For SiGe3 (P3m1), the thickness of a hydrogen-capped film with (11-20) faces is sought that gives an ionisation energy of 5.02 eV to within 0.03 eV. Each setting is evaluated with PBEsol in GPAW 26.7.0. Because the runs were restricted to 5.9, 7.9, 9.9 and 11.9 Å, intermediate settings are not considered here.

For the first run, at 9.9 Å, the value obtained is 4.51 eV.

A second run at 7.9 Å serves to find the direction, as the first value is too low. This run yields 4.69 eV.

Since the last step did not go far enough, the setting is moved further in the same direction, to 5.9 Å, where the result is 5.00 eV.

This lies within the tolerance, and the search ends.